Targeting a prescribed density of TiNbSi4 (F222) via the strain along [100] under uniaxial stress

We determine the strain along [100] under uniaxial stress at which the density of TiNbSi4 (F222) reaches 4.95 g/cm³ within 0.01 g/cm³, using PBEsol calculations in the unnamed plane-wave code. Calculations are available only at the following settings: -1.6, -0.8, 0, +0.8 and +1.6 %.

At +1.6 %, the initial calculation yields 4.91 g/cm³.

The result so far is too low. Given that stretching a crystal usually lowers its density, +0.8 % is chosen next and yields 4.94 g/cm³. This agrees with the target within the tolerance. The search ends after two runs.